The task is to determine the pressure that brings the mean nearest-neighbour distance of Ta (bcc) to 2.865 Å, allowing a deviation of 0.001 Å. Each run is a revPBE calculation in GPAW. Consider only 0, 1.5, 3 and 4.5 GPa, since runs at any other setting are not possible here.

The first run, at 0 GPa, gives 2.887 Å. The value so far is too high. Since pressure usually brings the atoms closer together, the next setting is 1.5 GPa. It gives 2.880 Å. A straight line through the last two runs reaches the target at about 4.7 GPa. The nearest available setting is 4.5 GPa, which gives 2.865 Å. This meets the target of 2.865 Å within the tolerance. The search ends after three runs.

The complete sequence of runs is summarized below.

```
pressure (GPa)  mean nearest-neighbour distance (Å)
0                                             2.887
1.5                                           2.880
4.5                                           2.865
```